Target: a lattice parameter a of 8.2054 Å for Si3Sn3N8 (Pm), within 0.0200 Å. Setting varied: share of Sn replaced by Ge. Method: r2SCAN in VASP 6.6.1. For this question, the choice is limited to 0, 33.3, 66.7 and 100 %, since those are the only settings at which runs are possible.

Starting at 33.3 %, we obtain 8.0937 Å. Since the value is too low and one run says nothing about direction, we add a run at 66.7 %, which yields 7.9765 Å. A straight line through the last two runs reaches the target at about 1 %. The nearest available setting is 0 %, which gives 8.2069 Å. That meets the target within the tolerance, which ends the search after three runs.